# Finding the biaxial strain in the (0001) plane at which BN (P-6m2) reaches a given band gap

The task is to determine the biaxial strain in the (0001) plane that brings the band gap of BN (P-6m2) to 4.209 eV, allowing a deviation of 0.009 eV. Each run is a rev-vdW-DF2 calculation in VASP. Consider only -1.6, -0.8, 0, +0.8 and +1.6 %, since runs at any other setting are not possible here.

A first calculation at 0 % gives 4.293 eV. The result exceeds the target. With only one run the direction is unknown, so we calculate at -0.8 % as well and obtain 4.337 eV. A linear estimate based on the last two runs gives about +1.53 %. At +1.6 %, the nearest available setting, the result is 4.203 eV. The result is within the tolerance of the target value, so no further run is needed. The search took three runs.